The question was which of 8 crystals of space group P-3m1 has an effective electron mass of 0.49 mₑ, within 0.03 mₑ. I calculated the effective electron mass one candidate at a time with r2SCAN+rVV10 in VASP 6.6.1. For the geometries, I used structures relaxed with PBEsol.

For each candidate, the band gap is known from previous calculations:

```
candidate   band gap (eV)
LuGa2BiO6            2.05
K2BaS2               3.14
LuGa2InO6            2.51
ScIn3O6              1.68
LaYSc2O6             3.71
ScAl3O6              4.78
SrNb2Pb3O9           2.99
ScGa3O6              2.99
```

Among crystals of space group P-3m1, a larger band gap has mostly gone with a larger effective electron mass in earlier results. That steered which candidate I picked next.

1. The first candidate was LaYSc2O6, and its effective electron mass came out as 0.93 mₑ.
2. The value was above the target. Going to a smaller band gap meant SrNb2Pb3O9, at 2.99 eV, which gave 0.51 mₑ.

This one fits, and the search ended after two runs.